Searching crystals that contain bismuth for a given density

The search covers 11 crystals that contain bismuth. Target: a density of 7.789 g/cm³, within 0.200 g/cm³. Each candidate is calculated in turn, with vdW-DF-C09 in SIESTA 5.4.2.

For every candidate, the mean atomic mass is already known:

| candidate | structure | mean atomic mass (u) |
|---|---|---|
| GaInBiAs | Cm | 117 |
| InBiTeSe2 | R3m | 122 |
| AgBiS2 | Amm2 | 95 |
| LiBiSe2 | R-3m | 93 |
| Li3Bi | P6_3/mmc | 57 |
| Ba2BiSbO6 | R-3 | 70 |
| Mg10GeBi | C2 | 44 |
| BiSe | P2_1/c | 144 |
| NiAuBi2 | P-3m1 | 168 |
| FeMoBiP | Pm | 98 |
| Sc2BiSbS4 | C2 | 69 |

Among crystals that contain bismuth, a higher mean atomic mass mostly goes with a higher density. Earlier results show this. The choice of candidate follows it.

1. Sc2BiSbS4 is calculated first. It gives 4.778 g/cm³.
2. The value lies below the target. A candidate with a higher mean atomic mass is needed. InBiTeSe2, at 122 u, gives 6.991 g/cm³.
3. The linear estimate calls for a mean atomic mass near 141 u. The closest remaining candidate is BiSe, with 144 u. The result is 7.924 g/cm³.

This is the crystal that was looked for. The search took three runs.